At which share of Al replaced by In does the heat capacity at 300 K of AlSb (zinc blende) reach 22.8 J/(K·mol of atoms)? A deviation of 0.1 J/(K·mol of atoms) is allowed. The runs use PBEsol in VASP. The settings at which a calculation may be performed are restricted to 0, 25, 50, 75 and 100 %.

At 75 %, the first run yields 23.9 J/(K·mol of atoms). The value is too high. With one run, the direction is open. A second run at 50 % yields 23.6 J/(K·mol of atoms). The direction was right. The step was too short. So 0 % is next, and it gives 22.8 J/(K·mol of atoms). This is within the tolerance. The search ends here.